This search covers 10 crystals that contain vanadium. The aim is a density of 3.62 g/cm³, within 0.10 g/cm³, calculated with PBE in Quantum ESPRESSO 7.5, one crystal after another. Each candidate comes with a known mean atomic mass, as follows:

\begin{tabular}{lrr}
\hline
candidate & structure & mean atomic mass (u) \\
\hline
Zr3VO8 & Immm & 37.72 \\
Zr3HfV2Re6 & P3m1 & 139.28 \\
V2CuAuTe4 & P-6m2 & 109.10 \\
ZrNb2V2N5 & Imm2 & 44.90 \\
NbVCN & R3m & 42.47 \\
Zr3VB4 & Pm & 45.98 \\
VGaSi2O8 & I-4m2 & 25.40 \\
V2ZnP4O14 & P-1 & 24.53 \\
V6FeNi & Pm-3 & 52.52 \\
YVO3 & P6\_3/mmc & 37.57 \\
\hline
\end{tabular}

The choice follows a trend from earlier results: in crystals that contain vanadium, the mean atomic mass and density mostly rise together, so a higher mean atomic mass points to a higher density. We start with Zr3HfV2Re6 and get 13.42 g/cm³. We need a lower value and turn to V2ZnP4O14, with a lower mean atomic mass of 24.53 u. It returns 3.39 g/cm³. A straight line through the last two results puts the target at a mean atomic mass of about 27.16 u. Of the candidates left, VGaSi2O8 comes nearest (25.40 u) and gives 4.36 g/cm³. The search ends with no match after three runs. Judging by the results and the guiding rule, the wanted mean atomic mass lies between 24.53 u and 25.40 u, but the untried candidates offer nothing there. The best result remains 3.39 g/cm³ for V2ZnP4O14.